**Search over share of Y replaced by Lu for a target formation energy of Y2O3 (R-3c)**

The question addressed was at what share of Y replaced by Lu the formation energy of Y2O3 (R-3c) would be -3.604 eV/atom, with a tolerance of 0.002 eV/atom. It was answered by a series of PBEsol calculations in the unnamed code. No settings other than 0, 25, 75 and 100 % could be used for the runs.

At 25 %, the initial calculation yielded -3.596 eV/atom. This was higher than the target. A single result did not show in which direction to move, so the calculation was repeated at 100 %, which gave -3.569 eV/atom.

A linear estimate put the target at approximately 3 %. The closest setting that could be used was 0 %, where the result was -3.605 eV/atom. The value was within the tolerance, so the search concluded after three runs.